The volume per atom of Ba2ZrTiO6 (P4/mmm) is to be brought to 13.895 Å³, within 0.040 Å³, by adjusting the biaxial strain in the (001) plane. All runs use PBE in VASP. Only the settings -4.5, -3, -1.5 and 0 % are accessible to the calculations.

At 0 %, the initial calculation yields 14.202 Å³. At this stage the result is too high. It is known that stretching a crystal usually gives it more volume. The search therefore moves to -3 %, where the value is 13.635 Å³. A straight line through the last two runs reaches the target at about -1.6 %. The nearest available setting, -1.5 %, gives 13.913 Å³. The target is thereby reached within the tolerance, which ends the search after a total of three runs.